### Setting the volume per atom of MgCu2SiS4 (I-42m) by varying the biaxial strain in the (001) plane

We ask at which biaxial strain in the (001) plane the volume per atom of MgCu2SiS4 (I-42m) reaches 18.459 Å³, within 0.010 Å³. We answer this with PBEsol calculations in Quantum ESPRESSO 7.5. Calculations are available only at 0, +0.75, +1.5 and +2.25 %.

We begin with 0 %, which gives 18.223 Å³. The result to date is too low. The next step follows from the fact that stretching a crystal usually gives it more volume. Setting +1.5 % gives 18.387 Å³. Fitting a straight line to the last two points gives roughly +2.16 %. The nearest setting we can use is +2.25 %. It returns 18.464 Å³. It matches 18.459 Å³ within the tolerance. The search ends after three runs.